Mean nearest-neighbour distance of Ca2Ge (antifluorite) as a function of biaxial strain in the (001) plane

For Ca2Ge (antifluorite), the mean nearest-neighbour distance depends on the biaxial strain in the (001) plane. This search finds the biaxial strain in the (001) plane that gives a mean nearest-neighbour distance of 3.203 Å, within 0.004 Å. The calculations are done with PET-OMat-S in UPET. Runs are possible only at the following settings: 0, +1.5, +3 and +4.5 %.

The first run is at 0 %. It gives 3.122 Å. The value so far is too low. Since stretching a crystal usually moves its atoms apart, the next setting is taken from the side this points to. That setting is +3 %. It gives 3.176 Å. A linear estimate from the last two runs puts the target near +4.5 %. The closest setting that can be used is +4.5 %. It gives 3.205 Å. The target of 3.203 Å is met at +4.5 %, with 3.205 Å.